**A target Young's modulus among crystals that contain silicon**

For 10 crystals that contain silicon, the Young's modulus is calculated with SevenNet-0+D3(BJ) in SevenNet 0.13.0, candidate by candidate, until one reaches 276.3 GPa within 9.0 GPa.

Earlier calculations give the volume per atom of each candidate, listed below.

| candidate | volume per atom (Å³) |
|---|---|
| HfSi6C7 (R3m) | 11.0 |
| BaSi2O5 (C2/m) | 11.3 |
| Be2SiSnN4 (Aem2) | 9.5 |
| SiGe5N8 (F-43m) | 9.8 |
| YScSiGeO7 (P1) | 12.8 |
| TiSiO4 (P2) | 15.8 |
| Si2GeSnO8 (C2) | 14.8 |
| In4Si3GeO14 (R-3m) | 10.0 |
| Mg2SiSnO6 (R3) | 10.1 |
| SiSnN2O (Cc) | 15.1 |

Among crystals that contain silicon, a larger volume per atom mostly goes with a lower Young's modulus, according to earlier results. This guides the choice of candidates.

The first candidate is SiSnN2O, with a Young's modulus of 107.2 GPa. Too low. The next candidate, HfSi6C7, has a smaller volume per atom of 11.0 Å³ and gives 214.5 GPa. With the value too low, Be2SiSnN4 follows, with a smaller volume per atom of 9.5 Å³. It yields 271.0 GPa. The result is close enough to the target, and the search stops at this crystal.